### Control of the minimum direct gap of BN (P6_3/mmc) through the strain along [11-20] under uniaxial stress

Using HSE06@PBE in GPAW, we searched for the strain along [11-20] under uniaxial stress at which BN (P6_3/mmc) has a minimum direct gap of 4.883 eV, within 0.004 eV. Structural relaxation had been done with rev-vdW-DF2 before these calculations. Only -1.6, -0.8, 0, +0.8 and +1.6 % are available as settings for the runs.

A first calculation at 0 % yields 4.842 eV. Since the result is too low, we tried -0.8 % to see the trend. It gives 4.858 eV. From a straight line through the last two results, the target lies at about -2.05 %. At -1.6 %, the closest setting, the value is 4.881 eV. The target was 4.883 eV, and this result is within the tolerance. The search ended after three runs.